At which strain along [0001] under uniaxial stress does GaN (wurtzite) have an elastic constant C13 of 93.96 GPa, within 1.00 GPa? To be answered by PBEsol calculations in Quantum ESPRESSO. Runs are available only at -3, -2, -1 and 0 %.

Start at −1 %. Result: 102.42 GPa. Above target, direction unknown from one point. Second run at 0 % gives 94.12 GPa. This is within the tolerance around the target of 93.96 GPa, so the search ends here after two runs.